This section looks for the thickness of a film with (110) faces that brings the band gap of AlN (rock salt) to 1.267 eV within 0.004 eV. Each run is a PBE+D4 calculation in VASP. Structure relaxation was done beforehand, using PBEsol. The settings we are able to run are 5.7, 11.5, 17.2 and 22.9 Å, and no others.

Our starting point is 11.5 Å, with a result of 1.175 eV. Since the value is too low and one run gives no direction, we try 5.7 Å next, which gives 0.803 eV.

We moved away from the target, so the next run is at 17.2 Å, on the other side. It gives 1.258 eV. We moved in the right direction but are not there yet. The next run, further on at 22.9 Å, gives 1.268 eV. This is within the tolerance of the target, so the search stops here.